### Finding the pressure that gives WSi2 (Fddd) the wanted density

This entry tracks the search for the pressure that brings the density of WSi2 (Fddd) to 9.96 g/cm³, within 0.03 g/cm³, using PBE calculations in the unnamed code. We only have calculations at -2, -1, 0, 0.3, 0.7, 1.5, 3, 5, 7.5 and 10 GPa, so those are the settings to choose from.

Starting at 0 GPa, we get 9.74 g/cm³.

So far the result is too low. We know that pressure raises the density, so the search moves to 0.7 GPa. That run gives 9.77 g/cm³.

From the last two runs, a linear estimate gives roughly 5.13 GPa. The next run is at 5 GPa, the nearest available, and gives 9.95 g/cm³.

This is close enough to the target of 9.96 g/cm³, and the search ends after three runs.